At which share of Pt replaced by Ir does the lattice parameter a of Pt (fcc) come to 3.928 Å, within 0.006 Å? We answer this with PET-OMat-S runs in UPET. We can run the calculations only at 0, 25, 50, 75 and 100 %.

At 0 % the calculation returns 3.969 Å. Since the first run already uses an extreme setting and its value is too high, the search can only move one way. 25 % is next and gives 3.945 Å. We fit a straight line to the last two runs, which hits the target near 43 %. The run at 50 %, closest to that, gives 3.917 Å. No setting meets the target. The neighbouring settings 25 % and 50 % bracket 3.928 Å, yet both miss the tolerance. 50 % comes closest at 3.917 Å, and linear interpolation puts the target near 40 %.